**Screening crystals of space group R-3m for a given maximum zone-centre phonon frequency without LO shift**

I search 12 crystals of space group R-3m for a maximum zone-centre phonon frequency without LO shift of 351 cm⁻¹ ± 20 cm⁻¹, calculating one candidate after another with PET-OMat-S in UPET 0.3.1. I start from the mean nearest-neighbour distances of the candidates, which earlier calculations provide:

\begin{tabular}{lr}
\hline
candidate & mean nearest-neighbour distance (Å) \\
\hline
ZrTa2Nb2N5 & 2.213 \\
CoPt3Si8 & 2.418 \\
Al3Co2Ni2 & 2.464 \\
NiPtSi4 & 2.385 \\
La2Al3Fe & 2.961 \\
Rh4SnAs & 2.484 \\
Al4Pb & 2.883 \\
LaY & 3.624 \\
Cr3Al4C6 & 2.003 \\
YSc2Al2N5 & 2.189 \\
Ga2TeN & 2.484 \\
ZrCdBi2 & 3.247 \\
\hline
\end{tabular}

Guide for the choice: in earlier results for crystals of space group R-3m, crystals with a larger mean nearest-neighbour distance have mostly had a lower maximum zone-centre phonon frequency without LO shift.

1. The first candidate is ZrTa2Nb2N5, and its maximum zone-centre phonon frequency without LO shift comes out as 520 cm⁻¹.
2. The result is above the target. Next is Rh4SnAs, whose mean nearest-neighbour distance is larger at 2.484 Å. It gives 272 cm⁻¹.
3. A straight line through the last two results puts the target at a mean nearest-neighbour distance of about 2.398 Å. Of those left, NiPtSi4 comes nearest (2.385 Å), and it gives 361 cm⁻¹.

This crystal fits the requirement. Search complete.